## Matching a target minimum direct gap among crystals that contain tin

Among 11 crystals that contain tin, one with a minimum direct gap of 1.66 eV, within 0.06 eV, was sought. Candidates were calculated one after another with PBE+D3, using SIESTA 5.4.2. Structural relaxation had been done beforehand with PBEsol. Each candidate's mean atomic mass had been known before the search and is given here.

| candidate | mean atomic mass (u) |
|---|---|
| CdSnO3 (R32) | 56 |
| MgSnO3 (R32) | 38 |
| Si3GeSn2N8 (Pm) | 36 |
| Ge3SnO8 (Immm) | 39 |
| ZnSnO3 (R-3) | 46 |
| Sr2SnO4 (I4/mmm) | 51 |
| ZnHgSnS4 (I-4) | 73 |
| Mg2SiSnN4 (I-4) | 31 |
| Cs4GeSnBr12 (R-3m) | 93 |
| SiSn6O8 (P6_3mc) | 58 |
| SnSiO4 (P-42_1m) | 35 |

Among crystals that contain tin, a higher mean atomic mass had mostly gone with a smaller minimum direct gap in earlier results. The choice was guided by this.

The first candidate was CdSnO3, whose minimum direct gap came out as 0.66 eV. To raise the value, Mg2SiSnN4 was calculated next, its mean atomic mass being 31 u and thus lower. The result was 2.60 eV. The straight line through the last two points reached the target at a mean atomic mass near 43 u. The next candidate was therefore ZnSnO3, whose mean atomic mass is 46 u. It gave 1.66 eV. The search ended here, since this was the crystal that had been sought.